Which of the 14 crystals of space group P-43m that contain arsenic reaches a lattice parameter a of 6.4419 Å, within 0.0200 Å? We answer this by calculating candidates one at a time with PET-OMat-S+D3(BJ) in UPET 0.3.1. To guide the choice, the table gives the mean atomic mass of every candidate, which we already have.

<table>
<tr><th>candidate</th><th>mean atomic mass (u)</th></tr>
<tr><td>Al4SbAs3</td><td>57</td></tr>
<tr><td>Al4Sb3As</td><td>69</td></tr>
<tr><td>Ga4As3P</td><td>67</td></tr>
<tr><td>Al4AsP3</td><td>34</td></tr>
<tr><td>Al3InAs4</td><td>62</td></tr>
<tr><td>Al4As3P</td><td>45</td></tr>
<tr><td>Ga4SbAs3</td><td>78</td></tr>
<tr><td>Ga3InAs4</td><td>78</td></tr>
<tr><td>In4SbAs3</td><td>101</td></tr>
<tr><td>In4Sb3As</td><td>112</td></tr>
<tr><td>In4As3P</td><td>89</td></tr>
<tr><td>GaIn3As4</td><td>89</td></tr>
<tr><td>GaAl3As4</td><td>56</td></tr>
<tr><td>Ga3AlAs4</td><td>67</td></tr>
</table>

A useful guide comes from earlier results for crystals of space group P-43m that contain arsenic: where the mean atomic mass is higher, the lattice parameter a is mostly larger as well. Our first calculation was for Ga3InAs4. Its lattice parameter a is 5.7963 Å. This falls short of the target. A candidate with a higher mean atomic mass is needed, and In4Sb3As, with a mean atomic mass of 112 u, gives 6.4408 Å. With this value inside the tolerance, the search is complete and this crystal is the answer.